I searched for the biaxial strain in the (100) plane at which the calculated mean nearest-neighbour distance of CuBiTeSe (Pmc2_1) equals 2.5401 Å within 0.0005 Å. All runs used PET-OMat-S in UPET 0.3.1. I could run the calculations only at the following settings: 0, +1, +2 and +3 %.

I began at 0 %, which gave 2.5366 Å. The last result was too low, and because stretching a crystal usually moves its atoms apart, the following run used +1 %. It returned 2.5392 Å.

The direction was correct, the distance not. At +2 %, further along, the result was 2.5417 Å. This search found no suitable setting. For the neighbouring settings +1 % and +2 %, the results lie on either side of 2.5401 Å, each outside the tolerance. I take +1 %, at 2.5392 Å, as the closest, and linear interpolation suggests about +1.4 %.

The runs described above are listed below in the order in which I carried them out.

| strain (%) | mean nearest-neighbour distance (Å) |
|---|---|
| 0 | 2.5366 |
| 1 | 2.5392 |
| 2 | 2.5417 |